# Matching a target formation energy within a set of crystals that contain vanadium

The task is to find, among 11 crystals that contain vanadium, a crystal with a formation energy of −2.525 eV/atom within 0.060 eV/atom. We calculate one candidate after another with PBE, using GPAW 26.7.0.

Earlier calculations give the mean nearest-neighbour distance of each candidate, as listed below.

<table>
<tr><th>candidate</th><th>structure</th><th>mean nearest-neighbour distance (Å)</th></tr>
<tr><td>V4AlTe8</td><td>F-43m</td><td>2.64</td></tr>
<tr><td>Zr2VZn3</td><td>R-3m</td><td>2.75</td></tr>
<tr><td>TaVO5</td><td>Cm</td><td>1.80</td></tr>
<tr><td>VMoH</td><td>Cm</td><td>1.80</td></tr>
<tr><td>TaV</td><td>R-3m</td><td>2.82</td></tr>
<tr><td>TaV2B6</td><td>R-3m</td><td>1.94</td></tr>
<tr><td>VCrW2N4</td><td>P2/m</td><td>2.11</td></tr>
<tr><td>VCrP2</td><td>Imm2</td><td>2.36</td></tr>
<tr><td>TaVAsP</td><td>Imm2</td><td>2.50</td></tr>
<tr><td>VCrCl2F6</td><td>Fm-3m</td><td>2.13</td></tr>
<tr><td>TaVSiC</td><td>R3m</td><td>2.23</td></tr>
</table>

Earlier results for crystals that contain vanadium show that those with a larger mean nearest-neighbour distance mostly have a higher formation energy. I use this to guide the choice.

The first candidate is VCrP2, and its formation energy is −0.664 eV/atom. With the result above the target, we turn to a smaller mean nearest-neighbour distance. The candidate TaVO5 has a mean nearest-neighbour distance of 1.80 Å and gives −2.486 eV/atom. The result falls within the tolerance, so this is the crystal the search is after.